## Finding the strain along [100] under uniaxial stress that gives Al2In4Sb3P3 (Cm) the wanted volume per atom

The question is at which strain along [100] under uniaxial stress the volume per atom of Al2In4Sb3P3 (Cm) reaches 29.026 Å³, within 0.020 Å³. We answer it with PBE calculations in VASP. The set of possible runs is limited to 0, +1.2, +2.4 and +3.6 %.

Our first setting is 0 %, and it gives 28.877 Å³. The value so far is too low. We know that stretching a crystal usually gives it more volume, so the next setting should lie on the side that corrects this. That points to +2.4 %, which gives 29.191 Å³.

A linear estimate from the last two points puts the target near +1.1 %. So we go to +1.2 %, the closest available setting, and get 29.034 Å³. Since this is within the tolerance of the target value, there is no need for another run.